This entry searches 12 films with (11-20) faces for an electron affinity of 3.64 eV within 0.10 eV, calculating one candidate at a time by HSE06@PBE in GPAW 26.7.0. Before these calculations I relaxed the crystal structures with a different method, PBE.

The band gap of each candidate is known from earlier calculations and is listed below.

| candidate | crystal structure | film | band gap (eV) |
|---|---|---|---|
| BaCO3(11-20) | R3m | 10.8 Å | 5.55 |
| KBiS2(11-20) | R-3m | 8.3 Å | 2.72 |
| AlGaIn2P4(11-20) | P3m1 | 8.1 Å | 2.44 |
| AlGa2As3(11-20) | P3m1 | 10.2 Å | 1.43 |
| GaP(11-20) | wurtzite | 5.8 Å | 1.82 |
| NaS(11-20) | P6_3/mmc | 9.0 Å | 2.43 |
| KCaCO3F(11-20) | P-6m2 | 10.3 Å | 5.65 |
| GaBPN(11-20) | R3m | 9.6 Å | 1.77 |
| LaAgO2(11-20) | R-3m | 3.8 Å | 4.05 |
| Si3Sn(11-20) | R3m | 6.1 Å, H-capped | 2.07 |
| AlGaBiSb(11-20) | – | 9 Å, Bi at the surface | 1.03 |
| AlInAs2(11-20) | R3m | 6.3 Å | 1.02 |

Earlier results for films with (11-20) faces show that those with a larger band gap mostly have a smaller electron affinity, and I use this to guide the choice. I start with BaCO3(11-20) and obtain 0.98 eV. To bring the value up I take Si3Sn(11-20), whose band gap of 2.07 eV is smaller. It yields 3.12 eV. From the last two results, a straight line points to a band gap of about 1.22 eV. I take AlGaBiSb(11-20), whose band gap of 1.03 eV is the closest remaining, and get 3.62 eV. The search is complete after three runs, since this is the crystal sought.